Finding the thickness of a film with (11-20) faces that gives Mg3HgTe3S (P3m1) a chosen ionisation energy

The aim is to find the thickness of a film with (11-20) faces at which the ionisation energy of Mg3HgTe3S (P3m1) reaches 5.375 eV, within 0.020 eV. Calculations with PBEsol in GPAW answer this. The search is restricted to 4.5, 6.7, 8.9 and 11.1 Å, since runs are possible at these settings alone.

The first run, at 4.5 Å, gives 5.699 eV. The first run was made at an extreme setting. Its result was too high. This left only the settings on one side as candidates. The next choice was 8.9 Å, which gave 5.503 eV. The last step went the right way but not far enough. The next run is at 11.1 Å, further on. It gives 5.362 eV. The result meets the target of 5.375 eV within the tolerance. No further run is needed, and the search ends after three runs.